The question here is at which biaxial strain in the (0001) plane the in-plane stress of CaAl9Pt2 (P6/mmm) reaches −4.07 GPa, to within 0.40 GPa. We answer it with PBE calculations in VASP. Only the settings -2, -1, +1 and +2 % are available for runs.

At +2 %, the first value obtained is 3.02 GPa. The current value is too high. It is known that more stretching needs more tensile stress, so −1 % is the sensible next step. The run at −1 % gives −2.10 GPa. The linear estimate based on the last two results is about −2.2 %, so the next run is at −2 %, the nearest available setting. It gives −4.34 GPa. The result lies within the tolerance, which ends the search after three runs.

Summary of runs, earliest first:

\begin{tabular}{lr}
\hline
strain (\%) & in-plane stress (GPa) \\
\hline
2 & 3.02 \\
-1 & -2.10 \\
-2 & -4.34 \\
\hline
\end{tabular}